Among 10 crystals that contain cobalt, I looked for one with a maximum zone-centre phonon frequency without LO shift of 246 cm⁻¹, within 7 cm⁻¹, calculating the maximum zone-centre phonon frequency without LO shift with MACE-MPA-0 in MACE 0.3.16 for one candidate at a time.

As a starting point, here are the mean nearest-neighbour distances of the candidates from earlier calculations.

| candidate | mean nearest-neighbour distance (Å) |
|---|---|
| CoAg2Bi (Heusler) | 2.9364 |
| KYCo2O6 (P4/mmm) | 2.0422 |
| Co4CuPdPt2 (P2/m) | 2.6080 |
| Fe4Co3Pt (Cmmm) | 2.4954 |
| CoAgAs4 (R-3m) | 2.5299 |
| CoCuTe4 (P2_1/c) | 2.6056 |
| Ta4Co7Cu (C2/m) | 2.5096 |
| Fe2Co3Ni2Pd (Pmm2) | 2.5183 |
| Co3NiPtRu5 (P4mm) | 2.5822 |
| Nb5Co11 (P4mm) | 2.5796 |

Among crystals that contain cobalt, a larger mean nearest-neighbour distance has mostly gone together with a lower maximum zone-centre phonon frequency without LO shift in earlier results, and this guided the search.

The first candidate was CoAg2Bi, for which the maximum zone-centre phonon frequency without LO shift came out as 109 cm⁻¹. Since this falls short of the target, I turned to a crystal with a smaller mean nearest-neighbour distance, namely Co4CuPdPt2 (2.6080 Å), and obtained 243 cm⁻¹. This is the crystal I was looking for, so the search ends here.